### Finding the biaxial strain in the (0001) plane that gives PbSnS3 (R3m) the wanted mean nearest-neighbour distance

The question is at which biaxial strain in the (0001) plane the mean nearest-neighbour distance of PbSnS3 (R3m) reaches 2.659 Å, within 0.002 Å. I answered it with rev-vdW-DF2 calculations in VASP 6.6.1. Keep in mind that runs are only possible at 0, +0.8, +1.6 and +2.4 %, so the answer has to be one of those settings.

First run: +1.6 %, giving 2.673 Å. As the value is too high and stretching a crystal usually moves its atoms apart, the search shifts to +0.8 %. That run gave 2.664 Å.

From the last two runs, a linear estimate gives about +0.36 %. The next run is at 0 %, the closest setting available, and it gives 2.656 Å. No setting hits the target here. 0 % and +0.8 % are neighbours, and 2.659 Å lies between their results, but neither lands within the tolerance. The closest is 0 %, with 2.656 Å. A straight line between the two results reaches 2.659 Å at about +0.30 %.

Here are all the runs described above, in the order I ran them:

| strain (%) | mean nearest-neighbour distance (Å) |
|---|---|
| 1.6 | 2.673 |
| 0.8 | 2.664 |
| 0 | 2.656 |